The aim is to identify, among 14 films with (11-20) faces, one with an electron affinity of 3.97 eV within 0.08 eV, and to this end the candidates are calculated one at a time with r2SCAN in VASP. The crystal structures used in these calculations had previously been relaxed with PBE. Earlier calculations have already provided the band gap for every candidate, and these values are collected below.

| candidate | crystal structure | film | band gap (eV) |
|---|---|---|---|
| Al3Ga2SbAs4(11-20) | R3m | 8.2 Å | 1.2 |
| CdS(11-20) | – | 8 Å, S at the surface | 2.3 |
| GaAlSb2(11-20) | R3m | 8.8 Å | 0.9 |
| Al3AsP2(11-20) | P3m1 | 9.9 Å | 1.2 |
| Al5As4P(11-20) | R3m | 8.0 Å | 1.5 |
| SnPb4Se5(11-20) | R-3m | 4.4 Å | 1.6 |
| Si2GeSn(11-20) | P3m1 | 4.1 Å, H-capped | 3.0 |
| B2SbP(11-20) | P3m1 | 3.5 Å | 1.0 |
| BN(11-20) | wurtzite | 11.5 Å | 4.6 |
| MgSiN2(11-20) | R3m | 9.3 Å | 1.9 |
| La2Se2S(11-20) | P-6m2 | 7.0 Å | 1.1 |
| MgPbTeSe(11-20) | R3m | 8.5 Å | 1.9 |
| In2AsP(11-20) | R3m | 6.4 Å | 0.9 |
| GaInTe2(11-20) | R-3m | 4.3 Å | 0.8 |

Earlier results for films with (11-20) faces show that those with a larger band gap mostly have a smaller electron affinity, and this trend guides the choice of candidates. The search begins with GaInTe2(11-20), whose electron affinity comes out as 4.72 eV. The result lies above the target, so the next candidate should have a larger band gap. This is MgSiN2(11-20), whose band gap is 1.9 eV, and it yields 2.99 eV. The result is too low, so a candidate with a smaller band gap is needed, and GaAlSb2(11-20), at 0.9 eV, gives 3.99 eV. With this result, the crystal in question is identified as the one that was sought, after three runs in total.